Calculations with PET-MAD-S 1.6 in UPET are used to find the biaxial strain in the (100) plane at which the strain normal to the plane of WMo7 (P2/m) is 2.1 %, within 0.2 %. Within the present scheme, calculations are possible exclusively at -2.4, -1.2, +1.2 and +2.4 %.

The search begins at +2.4 %, where the value is −1.6 %. The current value is too low. It is known that a crystal that is stretched in a plane usually gets thinner across it. The search therefore moves to +1.2 %, which yields −0.8 %.

A linear estimate from the last two runs gives about −3.2 %. Since −2.4 % is the nearest available setting, it is used next, yielding 2.0 %. This value meets the target of 2.1 % within the tolerance, and no further run is needed.